Among 12 crystals of three elements, the search is for one with a band gap of 1.3 eV within 0.1 eV, using MS2 calculations in GPAW 26.7.0, one candidate at a time. Relaxation of the crystal structures had been done beforehand with PBEsol. The following table gives the mean atomic mass of each candidate, which is already known.

```json
[
  {"candidate": "AlBiO3", "structure": "P4mm", "mean atomic mass (u)": 56.8},
  {"candidate": "CaZn3O4", "structure": "P-43m", "mean atomic mass (u)": 37.5},
  {"candidate": "SrPd2P2", "structure": "I4/mmm", "mean atomic mass (u)": 72.5},
  {"candidate": "AlCoO3", "structure": "R-3", "mean atomic mass (u)": 26.8},
  {"candidate": "WMoO6", "structure": "Pmm2", "mean atomic mass (u)": 47.0},
  {"candidate": "Na2Cd3Se4", "structure": "P-43m", "mean atomic mass (u)": 77.7},
  {"candidate": "In2BP3", "structure": "P3m1", "mean atomic mass (u)": 55.6},
  {"candidate": "ZrSiO4", "structure": "I4_1/a", "mean atomic mass (u)": 30.6},
  {"candidate": "Si6Ge5Sn", "structure": "P3m1", "mean atomic mass (u)": 54.2},
  {"candidate": "Ge2SnSe3", "structure": "Immm", "mean atomic mass (u)": 83.5},
  {"candidate": "TiGeO3", "structure": "cubic perovskite", "mean atomic mass (u)": 33.7},
  {"candidate": "CsPbI3", "structure": "cubic perovskite", "mean atomic mass (u)": 144.2}
]
```

In earlier results for crystals of three elements, the band gap is mostly smaller where the mean atomic mass is higher. This is used to choose the next candidate. First in line is AlCoO3, whose band gap is 2.7 eV. Since the result is above the target, the next candidate has a higher mean atomic mass. The choice is AlBiO3 (56.8 u), which gives 1.9 eV. According to a straight line through the last two points, a mean atomic mass of about 79.3 u should meet the target. The closest remaining choice, Na2Cd3Se4 at 77.7 u, gives 1.3 eV. With 1.3 eV, Na2Cd3Se4 meets the target of 1.3 eV, after three runs.